I am looking for a crystal among 8 crystals that contain zinc whose maximum atomic spin moment is 3.523 μB, within 0.100 μB. Each candidate is calculated in turn with rev-vdW-DF2 in VASP.

The following table shows the density of states near the Fermi level of the candidates, as obtained in earlier calculations.

| candidate | DOS within 0.2 eV of the Fermi level (states/eV per atom) |
|---|---|
| ZnCu2SnO5 (P3m1) | 0.55 |
| TiZn2 (cubic Laves) | 0.77 |
| Zn2CrSe4 (P-42m) | 0.34 |
| Ba2ZnOsO6 (Fm-3m) | 0.49 |
| MnZnO2 (P4mm) | 0.25 |
| ZnFePBr (R3m) | 0.94 |
| ZnFeO2 (P4/mmm) | 0.52 |
| Zn3CrTl2Se4 (P-4m2) | 0.43 |

For crystals that contain zinc, earlier results suggest that a higher density of states near the Fermi level mostly goes with a smaller maximum atomic spin moment, and the choice of candidates follows this.

I start with Ba2ZnOsO6, which gives 1.238 μB.

Too low, so I pick MnZnO2, whose density of states near the Fermi level is lower at 0.25 states/eV per atom. Its result is 3.480 μB.

This is the crystal that was looked for, so the search ends here.